The question is at which biaxial strain in the (100) plane the strain normal to the plane of Al3InPd2 (Fmm2) reaches 1.1 %, within 0.2 %. I answered it with PBEsol calculations in GPAW. My runs are limited to -2, -1, +1 and +2 %, with nothing in between.

At +1 % the first calculation gives −1.0 %. The current value is too low. I went to −2 % because a crystal that is stretched in a plane usually gets thinner across it, and that run returned 2.6 %. A linear estimate from the last two runs gives roughly −0.8 %, so the next run was at −1 %, the closest I can do, with 1.2 %. This is close enough to 1.1 %, so no further runs were needed.